# Looking for the share of Se replaced by S that gives NbPSe (Immm) the wanted lattice parameter c

At which share of Se replaced by S does the lattice parameter c of NbPSe (Immm) come to 3.4245 Å, give or take 0.0010 Å? We answer this with PBEsol runs in GPAW 26.7.0. The available settings are limited to 0, 25, 50, 75 and 100 %, and the answer must be sought among these.

The first run, at 100 %, gives 3.3922 Å.

First run was at the edge of the available settings, and the value fell short. That leaves only settings on one side to try. Running 50 % next: 3.4138 Å.

Drawing a straight line through the last two points puts the target near 25 %. So next is 25 %: 3.4216 Å.

The last step went the right way but not far enough, so we went on to 0 %. It gives 3.4240 Å.

That matches 3.4245 Å within the tolerance. Search finished.